This section shows how the pressure needed for a volume per atom of 14.86 Å³ in InCu2Au (F-43m) can be found by calculation. We accept a deviation of 0.07 Å³ and use PBEsol in VASP. The calculations can be carried out only at the following settings: 0, 4, 8, 12 and 16 GPa.

Our starting point is 12 GPa, which gives 14.22 Å³. Our result is too low, and we use what is known to decide the next step. As pressure lowers the volume per atom, the appropriate setting is 8 GPa. With it we obtain 14.53 Å³. Assuming a straight line through the two most recent points, we expect the target at about 3.7 GPa. The run at 4 GPa, the nearest available setting, gives 14.88 Å³. The value agrees with the target of 14.86 Å³ within the tolerance, which concludes the search after three runs.